Search for the biaxial strain in the (001) plane that gives BaCaF4 (P4/mmm) the wanted minimum direct gap

At which biaxial strain in the (001) plane does the minimum direct gap of BaCaF4 (P4/mmm) reach 7.041 eV, within 0.006 eV? This was determined with r2SCAN calculations in VASP 6.6.1. Runs are restricted to 0, +1, +2 and +3 %.

A value of 6.937 eV is obtained in the first run, at +3 %. Here the opening run sat at a limit of the range and came out too low. The search therefore turns to the remaining side, where +1 % gives 7.037 eV. The result meets the target of 7.041 eV within the tolerance, which ends the search.